The search covered 15 films that contain arsenic, and the aim was a work function of 4.616 eV, within 0.040 eV. The work function was obtained for each candidate in turn with r2SCAN in VASP 6.6.1.

Earlier calculations had already given the mean nearest-neighbour distance for every candidate. These values are collected below.

| candidate | crystal structure | film | mean nearest-neighbour distance (Å) |
|---|---|---|---|
| MoAs2(100) | C2/m | 11.8 Å | 2.5560 |
| YAs(001) | rock salt | 17.2 Å | 2.8819 |
| SnAs(110) | rock salt | 12.1 Å | 2.7525 |
| NbAs2(100) | C2/m | 8.1 Å | 2.6226 |
| Cu2As(100) | P4/nmm | 5.6 Å | 2.3648 |
| TaNb3As2P2(010) | Cm | 6.8 Å | 2.4778 |
| Pd2As(10-10) | P-62m | 5.8 Å | 2.5113 |
| TaAsP(100) | C2/m | 16.1 Å | 2.5447 |
| YCuAs2(100) | P4/nmm | 5.8 Å | 2.6059 |
| Cu2AsCl(11-20) | P3m1 | 6.6 Å | 2.3046 |
| LaAsTe(010) | Pnma | 6.2 Å | 2.9063 |
| AlAs(001) | rock salt | 5.2 Å | 2.5136 |
| RuAs(001) | Pnma | 6.3 Å | 2.4372 |
| TaSiAs(100) | P4/nmm | 10.4 Å | 2.5749 |
| TaAs(110) | I4_1md | 3.6 Å | 2.5552 |

Among films that contain arsenic, a larger mean nearest-neighbour distance had mostly gone with a smaller work function in earlier results. The choice of candidates followed this trend.

1. The search began with AlAs(001), which gave 5.144 eV.
2. The value lay above the target. The next candidate therefore had a larger mean nearest-neighbour distance: NbAs2(100), with 2.6226 Å, which gave 4.760 eV.
3. This was too high, so a crystal with a larger mean nearest-neighbour distance was taken next: SnAs(110), whose mean nearest-neighbour distance was 2.7525 Å. It gave 4.611 eV.

This crystal was therefore the one sought, and the search ended after three runs.